I want the biaxial strain in the (001) plane at which the band gap of HfO2 (Pnma) reaches 3.222 eV, within 0.008 eV. I calculate it with PBEsol in the unnamed code. My choice is limited to -2.4, -1.2, 0, +1.2 and +2.4 %.

Starting point 0 %. Result: 3.291 eV. The result is too high. With only one point I do not know which way to move, so I run -1.2 %: 3.257 eV.

A straight line through the last two runs reaches the target at about -2.4 %. The nearest setting available is -2.4 %, which gives 3.223 eV. That meets the target of 3.222 eV, and I end the search.